We look for the share of Ta replaced by Nb at which the volume per atom of Ta3CN2 (Amm2) equals 11.900 Å³, allowing a tolerance of 0.010 Å³. The answer comes from calculations with PBE in CP2K. The data set covers the settings 0, 33.3, 66.7 and 100 % and no others.

At 0 %, the starting point, the result is 11.642 Å³. Run one used an extreme setting and fell short of the target. With only one direction left to try, 66.7 % came next and gave 11.792 Å³. The direction was right but the step too short. A run further on, at 100 %, gives 11.901 Å³. The value is within the tolerance, which completes the search after three runs.